The question is: what pressure brings the density of Zr3NbO8 (I4/mmm) to 6.534 g/cm³, to within 0.008 g/cm³? The calculations use PET-OMAD-S in UPET 0.3.1. Runs can be done at 0, 1.5, 3, 4.5 and 6 GPa, and at no other setting.

Run 1 is at 0 GPa and gives 6.433 g/cm³. At this point the result is too low. It is known that pressure raises the density. Applying this, the next setting is 3 GPa, and the run gives 6.510 g/cm³.

A linear estimate from the last two runs puts the target near 3.9 GPa. We use the closest available setting, 4.5 GPa. It gives 6.548 g/cm³. The search ends without a match. The target of 6.534 g/cm³ lies between the results for the neighbouring settings 3 GPa and 4.5 GPa, but neither result is within the tolerance. The closer of the two is 4.5 GPa, with 6.548 g/cm³. A straight line between the two results reaches the target at about 3.9 GPa.